This search goes through 14 crystals that contain magnesium to find one with a formation energy of -2.52 eV/atom within 0.10 eV/atom. The calculations use PBE in Quantum ESPRESSO 7.5, one crystal at a time. Earlier calculations provide the volume per atom for every candidate, as summarised below.

| candidate | structure | volume per atom (Å³) |
|---|---|---|
| Mg6MnO8 | Fm-3m | 10.08 |
| MgAl2GeC | P3m1 | 15.71 |
| Mg3Cd2TeS4 | R3m | 26.10 |
| MgNbO3 | cubic perovskite | 12.73 |
| SrMgH4 | P4/mmm | 12.55 |
| LiMg2Ge | F-43m | 19.09 |
| MgAl2Se4 | spinel | 22.79 |
| MgO | rock salt | 9.64 |
| MgIrP2 | R3m | 20.97 |
| CaMg3O4 | Pm-3m | 10.98 |
| Mg2HfTiO6 | Pmm2 | 13.65 |
| MgZn5O6 | P3m1 | 12.31 |
| La3Mg3GaTl2 | P-6 | 27.81 |
| MgZnSeS | Pmm2 | 23.29 |

The choice of candidates is guided by earlier results for crystals that contain magnesium, in which a larger volume per atom mostly came with a higher formation energy.

Starting with LiMg2Ge, we obtain a formation energy of -0.13 eV/atom. Since the value is too high, the next candidate is MgO, with a smaller volume per atom of 9.64 Å³. Its result is -2.69 eV/atom. Following a straight line through the last two results, the target should lie near a volume per atom of 10.27 Å³. The closest remaining candidate, Mg6MnO8 at 10.08 Å³, gives -2.54 eV/atom. This crystal therefore meets the requirement, which completes the search.